The question was at which biaxial strain in the (0001) plane the volume per atom of Ta2GeSnC2 (P3m1) reached 16.412 Å³, within 0.020 Å³. It was answered with LDA calculations in GPAW 26.7.0. Runs were available for -1, -0.5, 0, +0.5 and +1 %, and only for these.

A first run was made at 0 %. It gave 16.371 Å³. It is known that stretching a crystal usually gives it more volume. With the value too low, +0.5 % was chosen next and gave 16.470 Å³. Between the neighbouring settings 0 % and +0.5 %, the results bracketed the target of 16.412 Å³, yet neither lay within the tolerance. The nearer of the two was 0 %, at 16.371 Å³. Interpolating in a straight line gave about +0.21 % for the target.